## Strain along [001] under uniaxial stress as a means to set the volume per atom of V6SiAs (Pm-3)

The question is at which strain along [001] under uniaxial stress the volume per atom of V6SiAs (Pm-3) reaches 12.91 Å³, within 0.01 Å³. Calculations with r2SCAN in VASP answer it. Values can be obtained at -1.5, -1, -0.5 and 0 %, but not in between.

The first run, at 0 %, gives 12.96 Å³. The result so far is too high. Since stretching a crystal usually gives it more volume, the next setting is -1 %. It gives 12.91 Å³. At -1 %, the value is 12.91 Å³. This meets the target.